## The biaxial strain in the (0001) plane at which AlGaIn2O6 (R3) reaches a target band gap

The question is which biaxial strain in the (0001) plane gives AlGaIn2O6 (R3) a band gap of 1.985 eV, within 0.020 eV. It is answered by calculations with PBEsol, carried out in VASP. Calculations are available only at the following settings: 0, +1, +2 and +3 %.

The first run, at +2 %, gives 1.864 eV. The value is too low. As a single run gives no direction, a second is made at +1 %, giving 1.996 eV. This value is acceptable, being within the tolerance, and the search concludes with two runs in all. By interpolation, the value would be exactly 1.985 eV at about +1.08 %.